Target: an in-plane stress of -1.9 GPa, within 0.4 GPa, for In6WO12 (R-3). Setting varied: biaxial strain in the (0001) plane. Method: PBEsol in Quantum ESPRESSO 7.5. Only the settings -1.5, -0.75, +0.75 and +1.5 % can be computed.

A first calculation at -1.5 % returns -4.1 GPa. The current value is too low, and more stretching needs more tensile stress. This points to +0.75 % as the next setting. It gives 1.8 GPa. A straight line through the last two runs reaches the target at about -0.66 %. The nearest available setting, -0.75 %, gives -2.0 GPa. The value falls within the tolerance, and no further runs are needed.